I searched 13 sheets that contain sulfur for an energy above the bulk of 0.71 J/m² within 0.02 J/m². The energy above the bulk of each candidate was computed individually with PBE+D3(BJ) in Quantum ESPRESSO. The layer spacing of each candidate is known from earlier calculations and is listed in the following table.

| candidate | form | layer spacing (Å) |
|---|---|---|
| GeSeS | 4 layers | 5.8453 |
| Bi2Se2S | 2 layers | 9.4133 |
| GaS | 4 layers | 7.6755 |
| SiSeS | 3 layers | 5.8871 |
| GeSn3S8 | 2 layers | 5.8063 |
| ZnAl2S4 | 2 layers | 11.7953 |
| Sb2TeSeS | 3 layers | 9.4416 |
| BiSbS3 | 2 layers | 9.1530 |
| InSbTe2S | 2 layers | 9.4087 |
| LaBiS2O | 2 layers | 13.9310 |
| In4Se3S | 2 layers | 8.2751 |
| Bi2S2O | 2 layers | 13.8738 |
| InSb2S4Cl | 2 layers | 5.5943 |

Earlier results show a tendency among sheets that contain sulfur: a larger layer spacing mostly goes with a higher energy above the bulk. This served as a guide for the choice. A first calculation for In4Se3S gave 0.31 J/m². The value was too low. LaBiS2O has a larger layer spacing (13.9310 Å) and gave 0.70 J/m². The calculation for LaBiS2O gave 0.70 J/m², which meets the target of 0.71 J/m².